For Ta5NbC6 (C2/m), we look for the strain along [100] under uniaxial stress that gives a volume per atom of 10.969 Å³ (within 0.006 Å³). Calculations with PBEsol in GPAW 26.7.0 will tell us. We can only run the calculation at a fixed set of settings. These are -0.8, 0, +0.8 and +1.6 %.

Our starting point is +0.8 %. There the value is 11.007 Å³. Physics tells us that stretching a crystal usually gives it more volume. The value is too high, so we step to 0 %. The result is 10.966 Å³. This is within the tolerance, and the search ends. In total we made two runs. If we interpolate between runs, the exact value of 10.969 Å³ falls at about +0.059 %.